We looked for a band gap of 1.67 eV, within 0.06 eV, among 11 crystals that contain germanium. One candidate at a time was calculated with PBE in GPAW. All structures were first relaxed with PBEsol, a method other than the one used here. For all candidates, the mean atomic mass is known in advance, as listed below.

```
candidate      structure  mean atomic mass (u)
Ca2Mg2ScHfGe4       Amm2                  64.3
HfTiGe2O6           I4mm                  46.8
SiGeSn              Imm2                  73.1
ZnGeO3               R3c                  37.2
Si7Ge4PbC4          P3m1                  46.4
TaInGe2O6         P4/mmm                  53.7
GeSn4C3            P-4m2                  72.9
MgGeAs2           Pna2_1                  61.7
ZnGeP2             I-42d                  50.0
Si4GeSn              P-1                  50.6
TiTaSiGe              Pm                  82.4
```

The search is guided by a trend seen in earlier results for crystals that contain germanium. In these, a higher mean atomic mass is mostly accompanied by a smaller band gap.

1. For the first candidate, TaInGe2O6, the band gap came out as 0.69 eV.
2. With the result below the target, we turned to Si7Ge4PbC4, whose mean atomic mass of 46.4 u is lower. It yielded 0.00 eV.
3. Si7Ge4PbC4 did not follow the rule of thumb, since its result lay further from the target. The mean atomic mass is thus only a partial guide. Since the value was below the target, we chose a crystal with a lower mean atomic mass. The choice was ZnGeO3, at 37.2 u, which gave 1.68 eV.

It is therefore the crystal that was looked for. The search required three runs.